Calculations with PBEsol in VASP serve to locate the share of Se replaced by Sb at which ZrSe3 (sheet) reaches a distance to the site's neighbours of 2.641 Å, within 0.020 Å. Only the settings 0, 4.17, 8.33 and 16.67 % were available for the runs.

With the setting at 0 %, the first result is 2.379 Å. Starting at the edge of the range produced a result that was too low. The search therefore continues on the one remaining side with 4.17 %, for which the calculation gives 2.565 Å. The direction was right, the distance not. At 8.33 %, further on, the result is 2.590 Å. According to a straight line through the two latest runs, the target should be met near 16.8 %. The nearest setting, 16.67 %, gives 2.672 Å. Between 8.33 % and 16.67 %, two neighbouring settings, the result passes through 2.641 Å, but neither one lies within the tolerance. The nearest result is 2.672 Å for 16.67 %. A straight line between them would reach the target at roughly 13.5 %.